The search covers 10 crystals that contain titanium, and ends when a candidate with a formation energy of -2.71 eV/atom, within 0.10 eV/atom, is found. Each LDA calculation is done in VASP 6.6.1. Previously calculated values of the volume per atom are as follows for each candidate.

| candidate | volume per atom (Å³) |
|---|---|
| LiLaTi4Pb2O12 (I4/mmm) | 11.5 |
| ZrTi2O (Cmmm) | 14.0 |
| Hf4TiWSi2O16 (P-4m2) | 11.3 |
| Sc2TiSiO7 (Cm) | 11.9 |
| BaTi2PbO6 (I4mm) | 12.2 |
| TiIrWMo (F-43m) | 14.7 |
| TiAgIr2 (P4/mmm) | 14.4 |
| Zr2TiSnPb4O12 (I4mm) | 13.4 |
| TiSiO4 (Cmmm) | 8.9 |
| HfTi2Pb3O9 (Cm) | 12.6 |

The choice is guided by earlier results for crystals that contain titanium: in these, the formation energy is mostly higher where the volume per atom is larger. The search starts with TiAgIr2, which gives -0.34 eV/atom. Too high, so Hf4TiWSi2O16 is chosen next for its smaller volume per atom of 11.3 Å³. Its result is -3.35 eV/atom. Drawing a straight line through the two latest results gives a volume per atom of about 12.0 Å³. Sc2TiSiO7, with 11.9 Å³, is the nearest of those remaining and gives -3.61 eV/atom. Sc2TiSiO7 goes against the expected trend, moving the result away from the target. Other factors besides the volume per atom must matter. As the result is too low, the search moves to a larger volume per atom, choosing HfTi2Pb3O9 (12.6 Å³). This gives -2.76 eV/atom. With this result the crystal sought has been found, and the search ends.